## Selecting among crystals that contain nitrogen by longitudinal speed of sound

Here the aim is to find, among 11 crystals that contain nitrogen, one with a longitudinal speed of sound of 12.02 km/s, within 0.10 km/s. The calculations use MACE-MPA-0 in MACE and cover one candidate at a time. The following table gives the mean atomic mass of every candidate. This property is known in advance.

```
candidate          mean atomic mass (u)
Mg4SiGe3N8 (P1)                      28
ScGaIn4N6 (C2/m)                     55
TiVN2 (P-3m1)                        32
TiCr3Mo4N8 (P3m1)                    44
GaInN2 (P-4m2)                       53
ScAl2GaN4 (Pm)                       28
Zr6CN5 (Cmmm)                        52
AlInSbN (R3m)                        69
Y2ScAlN4 (R3m)                       38
TiSi5N8 (R-3m)                       21
Hf2Ti2NbN5 (Imm2)                    62
```

For crystals that contain nitrogen, a higher mean atomic mass mostly goes with a lower longitudinal speed of sound. The search uses this as a guide. The first calculation is for Zr6CN5. Its longitudinal speed of sound is 7.91 km/s. This falls short of the target. The next crystal, TiSi5N8, has a lower mean atomic mass of 21 u. Its result is 12.06 km/s. This is the crystal that was looked for. The search ends here.